## Search among crystals of space group P-3m1 for a target longitudinal speed of sound

To find which of 10 crystals of space group P-3m1 reaches a longitudinal speed of sound of 7.309 km/s within 0.100 km/s, we ran rigid-ion Morse calculations in LAMMPS, one candidate at a time.

The table below lists the mean nearest-neighbour distance of each candidate, taken from earlier calculations.

| candidate | mean nearest-neighbour distance (Å) |
|---|---|
| Ba2SrSn3O9 | 2.22 |
| Ba3ZrSn2O9 | 2.24 |
| Sr3ZrTi2O9 | 2.13 |
| BaSrO2 | 2.66 |
| BaSr2O3 | 2.61 |
| Ba2CaSn3O9 | 2.21 |
| Ba3Zr2SnO9 | 2.25 |
| Ca2ZnO3 | 2.27 |
| Zr2GeO6 | 2.09 |
| SnSiO4 | 1.73 |

We used a trend from earlier results for crystals of space group P-3m1: those with a larger mean nearest-neighbour distance mostly have a lower longitudinal speed of sound.

The first candidate was Ba2SrSn3O9, and its longitudinal speed of sound came out as 6.336 km/s. Too low. The next candidate, Zr2GeO6, had a smaller mean nearest-neighbour distance of 2.09 Å and came out at 8.442 km/s. A straight line through the last two results put the target at a mean nearest-neighbour distance of about 2.16 Å. The nearest remaining candidate was Sr3ZrTi2O9 (2.13 Å), which gave 7.558 km/s. This was too high, so a crystal with a larger mean nearest-neighbour distance came next: Ba2CaSn3O9, whose mean nearest-neighbour distance is 2.21 Å. It gave 6.463 km/s. Between 2.13 Å and 2.21 Å was where the mean nearest-neighbour distance of the wanted crystal should have been, according to the search rule and the results collected. When the search ended, no candidate left untried had a mean nearest-neighbour distance in that range. The result nearest to it came from Sr3ZrTi2O9, at 7.558 km/s.